We want to find the biaxial strain in the (001) plane at which the density of NaV4SbO12 (P-1) reaches 3.39 g/cm³, within 0.01 g/cm³. To answer this, we run PBEsol calculations in Quantum ESPRESSO. We are restricted here to a fixed set of settings, namely 0, +1, +2 and +3 %.

Our starting point is 0 %. There the result is 3.52 g/cm³. We know that stretching a crystal usually lowers its density. With the current value too high, this points to +2 % as the next setting, and the run there gives 3.41 g/cm³.

The direction was right, but the target is not yet reached. Going on to +3 %, we obtain 3.35 g/cm³. Between +2 % and +3 % there is no further setting to try, and the target of 3.39 g/cm³ sits between their results without either one being close enough. We therefore report +2 %, whose result of 3.41 g/cm³ is the closer one. If the value changed linearly between the two, the target would be reached at about +2.3 %.